This section determines the pressure that brings the transverse speed of sound of NbC (rock salt) to 4.24 km/s within 0.01 km/s. The calculations use PET-OMAD-S in UPET. Our calculations admit no settings other than 0, 2, 4 and 6 GPa.

The search opens with a run at 0 GPa. It yields 4.12 km/s. An extreme setting starts the search, and its result falls short of the target. This leaves candidates on one side only. Among them, 2 GPa comes next and gives 4.15 km/s. The direction is correct, yet the step falls short. The next run, at 4 GPa, lies further on and yields 4.19 km/s. The last two runs, joined by a straight line, point to roughly 6.5 GPa. We choose 6 GPa, the nearest available setting, and find 4.24 km/s. With this value inside the tolerance, the search stops. It takes four runs in all.

The table that follows records each of these runs, arranged in the order in which they took place.

```
pressure (GPa)	transverse speed of sound (km/s)
0	4.12
2	4.15
4	4.19
6	4.24
```